Which of 11 crystals of space group I4/mmm has an effective hole mass of 0.27 mₑ, within 0.04 mₑ? To answer this, the effective hole mass is calculated with r2SCAN in GPAW 26.7.0 for one candidate after another. For each candidate, the minimum direct gap has been calculated before. These values are collected in the table below.

```
candidate  minimum direct gap (eV)
Sr2ZrO4                        3.9
Ca2ZnP2                        1.5
C                              5.0
Si                             0.6
Li2CN2                         4.0
Li2SiN2                        2.0
K5Sr2Bi3                       0.5
Li2GeN2                        2.5
SrS2                           2.0
Cs3I2Br                        4.4
Na3ScI4F2                      3.1
```

Earlier results for crystals of space group I4/mmm show that those with a larger minimum direct gap mostly have a larger effective hole mass. This guides the choice of candidates.

The search begins with Cs3I2Br. Its effective hole mass is 1.35 mₑ. That is too high. A candidate with a smaller minimum direct gap is needed, so Ca2ZnP2 (1.5 eV) comes next and gives 0.43 mₑ. A straight line through the last two results puts the target at a minimum direct gap of about 1.0 eV. Of the candidates left, Si comes nearest, at 0.6 eV, and it gives 0.26 mₑ. The result lies within the tolerance, which makes this the crystal the search set out to find.